In this exercise, the biaxial strain in the (0001) plane is varied until the band gap of WS2 (P6_3/mmc) equals 0.79 eV within 0.02 eV. The values are calculated with optB86b-vdW using VASP 6.6.1. Runs may be carried out at -2.4, -1.2, 0, +1.2 and +2.4 %, and at no other settings.

Starting at 0 %, we obtain 1.00 eV. The value exceeds the target, but one run does not tell us which way to proceed. We therefore try +1.2 %, which gives 0.97 eV. We have moved the right way but have not yet gone far enough. A run at +2.4 % gives 0.79 eV. This agrees with the target within the tolerance, and the search concludes.